**Selecting from crystals that contain gallium by band gap**

Among 11 crystals that contain gallium, one with a band gap of 1.007 eV (tolerance 0.050 eV) is sought. Each candidate is calculated separately, PBEsol in VASP 6.6.1.

From earlier calculations, the formation energy of each candidate is known:

```
candidate,structure,formation energy (eV/atom)
Y2GaInN4,R3m,-0.89
ThGa,R-3m,-0.23
Al5GaAs5P,Cm,-0.43
ScAlGa2O6,R-3,-2.59
Ga2HgPb2O6,R-3m,-1.08
KMg2Ga,F-43m,0.18
GaInBiSb,P3m1,0.01
Sc3AlGa4P8,Fmm2,-0.56
Ga4Cu,Im-3m,0.06
AlGa7As5P3,Cm,-0.36
Ga4AsPN2,P-42m,-0.21
```

Earlier results for crystals that contain gallium show that those with a higher formation energy mostly have a smaller band gap. This guides the choice of the next candidate.

The search starts at Ga4AsPN2, which gives a band gap of 0.000 eV. Too low, so a crystal with a lower formation energy is next: Y2GaInN4 (formation energy −0.89 eV/atom). It gives 1.012 eV. This crystal matches the target within the tolerance, which ends the search after two runs.